Calculations with r2SCAN, performed in VASP 6.6.1, are used to locate the pressure at which BaO (rock salt) has a volume per atom of 20.740 Å³, within 0.050 Å³. Calculations are available only at the following settings: 0, 1, 2 and 4 GPa.

At 0 GPa, the starting point, the calculation returns 21.759 Å³.

It is well established that pressure lowers the volume per atom. As the current result was too high, the setting 1 GPa was the sensible next choice, and it returned 21.479 Å³.

On a linear estimate from the last two runs, the target lies near 3.6 GPa. The nearest setting on offer is 4 GPa, with a result of 20.743 Å³.

This meets the target within the tolerance, and three runs were needed in all.